Runs with PBE in SIESTA 5.4.2 were made to find the biaxial strain in the (001) plane at which Mg6ZnCdO8 (P4/mmm) had a minimum direct gap of 2.770 eV, within 0.010 eV. The workflow allowed runs at -0.75, 0, +0.75 and +1.5 % and at no other settings.

A first calculation was made at +0.75 %. The result was 2.802 eV. As the value exceeded the target and one run could not show the direction, a second run was made at +1.5 %. It returned 2.751 eV. The search ended without a setting that met the tolerance. The target of 2.770 eV lay between the results for the neighbouring settings +0.75 % and +1.5 %, but neither was close enough. The closer of the two was +1.5 %, with 2.751 eV. A straight line between the two results reached the target at about +1.22 %.